Here the task is to find, among 12 gallium-doped crystals that contain nitrogen, a crystal whose change in volume per atom is 2.1 %, with a tolerance of 0.1 %. Each candidate is calculated separately with SevenNet-l3i5, running SevenNet 0.13.0. Here is the distance to the site's neighbours of each candidate, as found in earlier calculations.

| candidate | crystal structure | defect | mean distance to neighbours (Å) |
|---|---|---|---|
| V3Al3N8 | R3 | Ga-doped, cell of 28 atoms | 1.95 |
| Si2N2O | Cmc2_1 | Ga-doped, cell of 30 atoms | 1.88 |
| Sc3Ta3Al2N2 | Amm2 | Ga-doped, cell of 30 atoms | 3.00 |
| AlN | wurtzite | Ga-doped, cell of 48 atoms | 1.96 |
| Al2AsN | Cm | Ga-doped, cell of 32 atoms | 2.00 |
| Hf3Si3N8 | R3 | Ga-doped, cell of 28 atoms | 2.02 |
| Si2GeN4 | Pm | Ga-doped, cell of 28 atoms | 1.88 |
| Sn3N4 | P6_3/m | Ga-doped, cell of 28 atoms | 1.96 |
| HfGe5N8 | I-4 | Ga-doped, cell of 28 atoms | 1.98 |
| Si3Sn3N8 | P-6 | Ga-doped, cell of 28 atoms | 1.94 |
| Si3N4 | Fd-3m | Ga-doped, cell of 28 atoms | 1.92 |
| Y2C3N6 | C2/m | Ga-doped, cell of 33 atoms | 1.74 |

Earlier results tell me that, for gallium-doped crystals that contain nitrogen, the change in volume per atom mostly goes down when the distance to the site's neighbours goes up. This guides which candidate I try next.

1. To begin, I calculate Ga-doped V3Al3N8 and obtain a change in volume per atom of 0.8 %.
2. The value falls short, so I look for a smaller distance to the site's neighbours and pick Ga-doped Y2C3N6, at 1.74 Å. Its result is 2.6 %.
3. That is too high, so I turn to a crystal with a larger distance to the site's neighbours: Ga-doped Si2N2O, at 1.88 Å. It gives 2.4 %.
4. The result is too high. The next candidate should have a larger distance to the site's neighbours, so I take Ga-doped Si3Sn3N8, with 1.94 Å, and obtain 2.1 %.

The result lies within the tolerance of the target, which makes this the crystal I wanted.